### Searching crystals that contain arsenic for a target Young's modulus

The task is to find, among 16 crystals that contain arsenic, one with a Young's modulus of 27 GPa, to within 6 GPa. Each candidate needs its own PET-OMAD-S calculation in UPET 0.3.1. We start from known values. The next table gives the volume per atom of each candidate from earlier work.

```
candidate             volume per atom (Å³)
Re5As4 (I4/m)                         16.6
Cd2Sn2As3P (C2)                       27.2
ScTaCd2As2 (F222)                     18.4
CaFe2As2 (I4/mmm)                     15.8
Al5Sb4As (Cm)                         27.8
ZnPbAsP (I2_12_12_1)                  24.8
K4Na4SiGe3As8 (C2)                    27.6
CsSr2AsI2 (P-6m2)                     39.3
Ga4AsPN2 (P-42m)                      15.9
Al2GaSb2As (P3m1)                     26.8
Al2Ga2InSb4As (C2)                    28.6
Al2Ga4AsP2N3 (C2)                     15.3
WSiAs (P4/nmm)                        15.1
Sn4As3P (Pm-3m)                       22.7
Al2In3SbAs4 (Cm)                      27.2
Al5AsP4 (Cm)                          20.9
```

Among crystals that contain arsenic, those with a larger volume per atom mostly have a lower Young's modulus in earlier results, and this guides our choice. For Al2GaSb2As, the first candidate, you obtain 75 GPa. Too high, so you choose Al2Ga2InSb4As, whose volume per atom is larger at 28.6 Å³. The calculation gives 66 GPa. A straight line through the last two results puts the target at a volume per atom of about 36.4 Å³. Of the candidates left, CsSr2AsI2 comes nearest with 39.3 Å³, and it gives 29 GPa. That matches the target of 27 GPa, and the search ends after three runs.